Using the unnamed code with PBE, I went through 8 crystals of space group P6_3mc one at a time to find one with a density of 9.9 g/cm³, within 0.1 g/cm³. The mean atomic mass is already known for each candidate:

```
candidate	mean atomic mass (u)
ZrAl2N3	31.2
B2Se	33.5
HfAl2N3	45.7
ZnS	48.7
Mg2CdSe3	66.3
Pb	207.2
TiAl2N3	24.0
ZnCd2Se3	87.9
```

The choice leans on earlier results for crystals of space group P6_3mc, where a higher mean atomic mass has mostly meant a higher density.

ZnS goes first and comes out at 4.0 g/cm³.

Too low. Going to a higher mean atomic mass, I picked Pb (207.2 u), which gives 9.9 g/cm³.

This crystal fits the target of 9.9 g/cm³. The search ends here.